The target is a minimum direct gap of 3.65 eV for BeTe (zinc blende), within 0.02 eV. The setting to vary is the shear strain ε_xy. Each run uses PBE in the unnamed plane-wave code. Runs are possible only at 0, +0.29, +0.57, +0.86, +1.14, +1.43, +1.71 and +2 %.

We begin at +1.43 % and get 3.34 eV.

This is below the target. With only one run, the direction is unclear. So we also run at +0.57 %. The result is 3.54 eV.

The last two runs give a straight line. It reaches the target at about +0.10 %. We run at 0 %, the nearest setting, and get 3.64 eV.

This meets the target 3.65 eV. No further runs are needed.